Searching crystals that contain phosphorus for one with the wanted bulk modulus

The question was which of 9 crystals that contain phosphorus has a bulk modulus of 49.7 GPa, to within 2.0 GPa. I calculated the bulk modulus for one candidate at a time with PBE+D3 in CP2K 2026.2. The candidates' volumes per atom, from calculations done earlier, are set out in this table:

| candidate | structure | volume per atom (Å³) |
|---|---|---|
| BP | R-3m | 11.617 |
| AlTlAsP | P3m1 | 25.393 |
| In2SbP | P3m1 | 30.925 |
| Al4SbAsP2 | Pmm2 | 23.280 |
| GaP | zinc blende | 20.551 |
| Ga4SbP3 | P-43m | 22.716 |
| Al2PN | R3m | 15.048 |
| Al2AsP | R3m | 21.873 |
| Al4Sb2AsP | Pm | 25.585 |

Within crystals that contain phosphorus, earlier results point to a lower bulk modulus for those with a larger volume per atom in most cases, so I used that as a guide. I started with BP, which came out at 161.8 GPa. With the result too high, I turned to In2SbP (P3m1), which has a larger volume per atom (30.925 Å³), and obtained 47.5 GPa. With the result too low, I turned to Al4Sb2AsP, which has a smaller volume per atom (25.585 Å³), and obtained 62.6 GPa. No luck, I'm sorry to say. The search is done, and whilst the results and the guiding rule suggest a volume per atom somewhere from 25.585 Å³ to 30.925 Å³, there isn't an untried candidate within those bounds. Of everything tested, In2SbP (P3m1) came nearest, at 47.5 GPa.